Among 12 crystals of space group Pmmm that contain platinum, I looked for one with a volume per atom of 11.456 Å³, within 0.100 Å³. I calculated the volume per atom with PET-OMat-S in UPET 0.3.1, one candidate at a time.

Each candidate is listed below with its mean atomic mass, known in advance.

| candidate | mean atomic mass (u) |
|---|---|
| FeCoNi2Pt4 | 126.56 |
| Fe2Co3Ni2Pt | 75.12 |
| MnNiPdPt | 103.78 |
| NiPtMo2 | 111.42 |
| Al4NiPt2Ru | 82.23 |
| Mn2FeNi12Pt | 66.57 |
| TiTaPtRu | 131.24 |
| CrFePt2 | 124.50 |
| Mn2PdPt | 102.84 |
| Fe2Ni5Pt | 75.03 |
| AlNiAgPt | 97.16 |
| Ni5Pt | 81.42 |

Among crystals of space group Pmmm that contain platinum, the earlier calculations mostly pair a higher mean atomic mass with a larger volume per atom. I applied this rule only to crystals of space group Pmmm that contain platinum when choosing the next candidate.

The first candidate was Ni5Pt. Its volume per atom came out as 11.702 Å³. That is too high, so I moved to a crystal with a lower mean atomic mass: Fe2Co3Ni2Pt, at 75.12 u. It gave 11.698 Å³. Too high. I picked Fe2Ni5Pt next, with a lower mean atomic mass of 75.03 u, and obtained 11.735 Å³. Here Fe2Ni5Pt went the wrong way, contrary to the rule of thumb. Clearly more than the mean atomic mass matters, and I went on from there. To bring the value down, I turned to a crystal with a lower mean atomic mass. That was Mn2FeNi12Pt, at 66.57 u, which gave 11.436 Å³. With this result within the tolerance, the search is over after four runs, and this is the crystal I was after.